### Finding the biaxial strain in the (0001) plane that gives MoSeS (P-6m2) a chosen maximum zone-centre phonon frequency without LO shift

At which biaxial strain in the (0001) plane does the maximum zone-centre phonon frequency without LO shift of MoSeS (P-6m2) reach 461.40 cm⁻¹, within 1.00 cm⁻¹? Calculations with LDA in CP2K answer this. The choice is limited to -2, -1, 0, +1 and +2 %, since runs are possible only there.

Starting at 0 %, the value is 463.78 cm⁻¹. Too high, but a single run gives no direction. A second run at +2 % gives 452.32 cm⁻¹. Between 0 % and +2 % the target must be crossed, so +1 % comes next. It gives 458.22 cm⁻¹. The neighbouring settings 0 % and +1 % bracket the target of 461.40 cm⁻¹, but neither result lies within the tolerance. The closest is 0 %, with 463.78 cm⁻¹. A straight line between the two results reaches the target at about +0.4 %.